Calculations at the PET-OMat-S level with UPET were used to find the share of B replaced by Al for which the lattice parameter a of BN (single layer) equals 2.9012 Å to within 0.0300 Å. No runs are possible at settings other than 0, 25, 50 and 75 %.

A value of 2.8149 Å resulted from the initial run at 50 %. The first result is below the target, so a second point at 25 % was calculated to find the direction of change. A value of 2.6814 Å was obtained. The target is reached at about 66 % according to a straight line through the last two results. At 75 %, the closest available setting, 2.9766 Å was found. Although the target of 2.9012 Å is bracketed by the results for the neighbouring settings 50 % and 75 %, both deviate from it by more than the tolerance. The best agreement is found for 75 %, with 2.9766 Å. By linear interpolation, the target would be reached at roughly 63 %.